## Searching among crystals that contain cadmium for a crystal with a prescribed formation energy

The aim of this numerical experiment is to find, among 11 crystals that contain cadmium, one whose formation energy is −0.67 eV/atom within 0.04 eV/atom. The formation energy is calculated with PBEsol in VASP 6.6.1, one candidate at a time. Earlier calculations provide the mean nearest-neighbour distance for every candidate, and these values are collected in the table below.

```
candidate     structure  mean nearest-neighbour distance (Å)
Cd4TeSe3           R-3m                               2.8365
CdGeAs4C2         P-6m2                               2.4367
Li4CdGeO4          C2/m                               1.9204
CdZnS2              R3m                               2.3712
KCdHCO3           P-6m2                               1.6577
V2ZnCdO7           C2/m                               1.7895
ZnCdS2O8           Amm2                               1.5864
In2CdO4          spinel                               2.1911
ZnCdCu4Sn2S8         C2                               2.3133
Cd2GeSn2O8         C2/m                               1.9977
MgCd2CuO4           R3m                               2.0161
```

The choice of candidate follows a trend seen in earlier results for crystals that contain cadmium: where the mean nearest-neighbour distance is larger, the formation energy is mostly higher as well.

We begin with V2ZnCdO7, and the calculation gives −2.04 eV/atom.

This is too low, so the next candidate should have a larger mean nearest-neighbour distance. We choose CdGeAs4C2, whose mean nearest-neighbour distance is 2.4367 Å, and obtain 0.82 eV/atom.

From the last two results on a straight line, the target lies at about 2.0995 Å in mean nearest-neighbour distance. The run on MgCd2CuO4 (2.0161 Å) gives −1.22 eV/atom.

The straight line through the last two results hits the target near 2.1295 Å in mean nearest-neighbour distance. Of the crystals left, In2CdO4 is nearest, with 2.1911 Å. It comes out at −1.53 eV/atom.

The result for In2CdO4 moved away from the target, contrary to the rule of thumb, so the mean nearest-neighbour distance is evidently not the only factor. The search continues nonetheless. Since the result lies below the target, we turn to a crystal with a larger mean nearest-neighbour distance, namely CdZnS2 at 2.3712 Å. It gives −0.69 eV/atom.

The crystal therefore matches the target within the tolerance and is the one the search was looking for.